**Finding the biaxial strain in the (11-20) plane that gives CoRe6Mo (P-6m2) a target mean nearest-neighbour distance**

At which biaxial strain in the (11-20) plane does the mean nearest-neighbour distance of CoRe6Mo (P-6m2) reach 2.6535 Å, within 0.0020 Å? We answer this with PBEsol calculations in VASP 6.6.1. Keep in mind that runs are possible only at 0, +1, +2 and +3 %.

The first run, at 0 %, gives 2.6780 Å. The first run used a setting at one end of the range, and its value came out too high. That leaves only settings on one side, so the next run uses +1 %, which gives 2.6710 Å. A linear estimate from the last two runs puts the target near +3.5 %. We run at +3 %, the closest available setting, and get 2.6346 Å. The linear estimate from the two latest results is about +2.0 %. The closest setting to that is +2 %, which gives 2.6543 Å. This is close enough to 2.6535 Å, so the search is complete after four runs.